# Determination of the biaxial strain in the (001) plane at which ZnS (zinc blende) attains a specified in-plane stress

Calculations with PET-OMat-S+D3(BJ) in UPET 0.3.1 are used to establish the biaxial strain in the (001) plane that gives ZnS (zinc blende) an in-plane stress of 1.9 GPa, to within 0.2 GPa. Runs are limited to the following settings: -2.4, -1.2, +1.2 and +2.4 %.

Starting at +1.2 %, the calculation yields 1.0 GPa. Because more stretching needs more tensile stress, a value that is too low indicates on which side the search should continue. Accordingly, +2.4 % is tried next, and 2.0 GPa is obtained. The tolerance is met, and no further runs are needed. In all, two runs were made.